# Search over strain along [010] under uniaxial stress for a set volume per atom in LiHS (Pmc2_1)

Target: a volume per atom of 14.67 Å³ for LiHS (Pmc2_1), within 0.01 Å³. The setting varied is strain along [010] under uniaxial stress, and each run uses PBE+D3(BJ) in GPAW 26.7.0. The choice of setting is confined to -3, -2, -1 and 0 %.

Starting at 0 % gives 14.86 Å³. -2 % is chosen next because the value is too high and stretching a crystal usually gives it more volume. It gives 14.67 Å³. That meets the target of 14.67 Å³ within the tolerance, and the search stops after two runs.